Among 8 crystals of space group P4/mmm that contain oxygen, we search for one with a shear modulus of 86.20 GPa within 1.00 GPa, calculating each candidate separately with MACE-MPA-0 in MACE 0.3.16. Before starting, we collect the formation energy of each candidate from earlier calculations in a table.

```
candidate,formation energy (eV/atom)
Mg5HgO6,-2.303
KLaSn2O6,-2.270
Ba2ScBiO6,-2.507
Sr2HfTiO6,-3.395
HfTiPb2O6,-2.562
Ba2SrRu3O9,-1.871
SrTi2SnO6,-2.823
MgZnO2,-2.143
```

Among crystals of space group P4/mmm that contain oxygen, earlier results show that the shear modulus is mostly lower where the formation energy is higher. This rule guides the search. Starting with Ba2SrRu3O9, the calculation gives a shear modulus of 59.53 GPa. As the value falls short of the target, the next candidate should have a lower formation energy. This is SrTi2SnO6, at −2.823 eV/atom, which gives 91.85 GPa. The last two results, joined by a straight line, point to a formation energy of about −2.657 eV/atom. Nearest among those left is HfTiPb2O6 (−2.562 eV/atom), which yields 86.26 GPa. Since this crystal meets the target, the search is complete after three runs.